### Dependence of the lattice parameter c of In3As2P (Pmm2) on share of As replaced by Sb

Calculations with SevenNet-l3i5, performed in SevenNet 0.13.0, were used to establish at which share of As replaced by Sb the lattice parameter c of In3As2P (Pmm2) came to 6.4242 Å within a tolerance of 0.0070 Å. Runs were possible only at the following settings: 0, 25, 50, 75 and 100 %.

A first calculation was carried out at 75 % and gave 6.4003 Å. This was lower than the target. A single result did not show in which direction to move, so the calculation was repeated at 25 %, which gave 6.2005 Å. Reversing the direction, the next run was made at 100 %, where the value was 6.4376 Å. The search ended without a setting inside the tolerance. Results at the adjacent settings 75 % and 100 % bracketed the target of 6.4242 Å, with 100 % the closer at 6.4376 Å. Interpolating linearly, the target would have been reached at roughly 91 %.